Which of 11 crystals that contain aluminium has a formation energy of -1.00 eV/atom, within 0.10 eV/atom? We calculate the formation energy for one candidate at a time, with PBE in SIESTA. The table below lists the volume per atom of every candidate, taken from earlier calculations.

```
candidate    structure  volume per atom (Å³)
YAlInN3           P2_1                  14.7
Al6Cu5Ir          Pmmm                  13.5
AlCu2Pt           R-3m                  13.4
AlGa2In3As6       P3m1                  27.1
Lu2AlGaO6           Cm                  13.1
Sc2Al2InN5        R-3m                  10.7
ScAl2InN4         P3m1                  13.0
Al4Ga2As5P        P3m1                  23.6
ZrHf5Al2N2          Cm                  17.0
Al2Ga2SiO8        C2/m                  10.3
LaLu5Al2O12         Cm                  13.2
```

In earlier results for crystals that contain aluminium, the formation energy mostly rises with the volume per atom, so a larger volume per atom points to a higher formation energy. This guides our choice. First comes Lu2AlGaO6: -2.96 eV/atom. That is too low, so the next crystal should have a larger volume per atom: Al4Ga2As5P, with 23.6 Å³. It gives -0.47 eV/atom. That is too high, so the next crystal should have a smaller volume per atom: ZrHf5Al2N2, with 17.0 Å³. It gives -1.04 eV/atom. This crystal meets the target within the tolerance, and the search ends after three runs.